This section describes a search for the biaxial strain in the (001) plane that brings the volume per atom of Hf3CN2 (P2_1/m) to 11.493 Å³, within a tolerance of 0.030 Å³. All runs used r2SCAN in VASP. The setting can take only the values -2, -1, 0, +1 and +2 %, and no other values were available for the calculations.

We started at 0 %, which gives 11.814 Å³. At this point the value is too high. It is known that stretching a crystal usually gives it more volume. Following this, we chose -1 %, which gives 11.654 Å³. A straight line through the last two runs reaches the target at about -2.0 %. The nearest available setting is -2 %, which gives 11.500 Å³. This is within the tolerance, so the search is complete.